## Search among films with (10-10) faces for a specified maximum atomic spin moment

For 9 films with (10-10) faces, the task is to find one whose maximum atomic spin moment equals 3.498 μB within 0.100 μB, by calculating the maximum atomic spin moment of single candidates in SIESTA 5.4.2 with PBEsol. The crystal structures used here had previously been relaxed with PBE.

The density of states near the Fermi level of each candidate is known from earlier calculations and is listed below.

```
candidate       crystal structure                   film  DOS within 0.2 eV of the Fermi level (states/eV per atom)
Zr2VN3(10-10)                   –  8 Å, V at the surface                                                      0.612
Co2Pd(10-10)             P6_3/mmc                 14.5 Å                                                      1.307
MnCdTe2(10-10)              P-3m1                 14.7 Å                                                      0.272
Co2Rh(10-10)            CdI2 type                  9.0 Å                                                      1.328
CrSb(10-10)             NiAs type                  3.5 Å                                                      1.094
CoRh(10-10)                  R-3m                  6.1 Å                                                      1.641
CoRu(10-10)                 P-3m1                  9.2 Å                                                      1.212
NiAu(10-10)                  R-3m                  6.5 Å                                                      1.600
NbMnAs2(10-10)              P-3m1                  6.2 Å                                                      0.558
```

In earlier results for films with (10-10) faces, the density of states near the Fermi level and the maximum atomic spin moment mostly move in opposite directions: a higher density of states near the Fermi level goes with a smaller maximum atomic spin moment. This trend is used in selecting the next candidate.

The search begins with CoRu(10-10), giving 1.796 μB. As the last result is too low, NbMnAs2(10-10), with a lower density of states near the Fermi level (0.558 states/eV per atom), was calculated next and gave 3.544 μB. The result lies within the tolerance, and the crystal is taken as the one that was looked for.